Out of 12 crystals of three elements, which has a bulk modulus of 81 GPa, within 9 GPa? I computed candidates one after another with MACE-MPA-0 in MACE 0.3.16. Each candidate's volume per atom, from earlier calculations:

```
candidate     structure  volume per atom (Å³)
SiGe6O8           F-43m                 15.98
LiSbO2             R-3m                 13.01
TaFeSb     half-Heusler                 17.17
Lu2Se2S           P-6m2                 28.49
ZrHf7N8           P-6m2                 11.74
GaIn6P7              R3                 25.84
Sr3Cd2O5           Immm                 16.66
ZrZn2Ga          P4/mmm                 16.84
HfTaO4             Cmmm                 12.36
NbCu3S4           P-43m                 21.35
HgPd2Pt            C2/m                 16.70
TiNbC2           P4/mmm                 10.80
```

Among crystals of three elements, those with a larger volume per atom have mostly had a lower bulk modulus in earlier results. That guides which candidate to try.

SiGe6O8 goes first and gives a bulk modulus of 49 GPa. Too low. A smaller volume per atom should help, so the next candidate is LiSbO2, with a volume per atom of 13.01 Å³. It gives 80 GPa. It matches 81 GPa, which ends the search after two runs.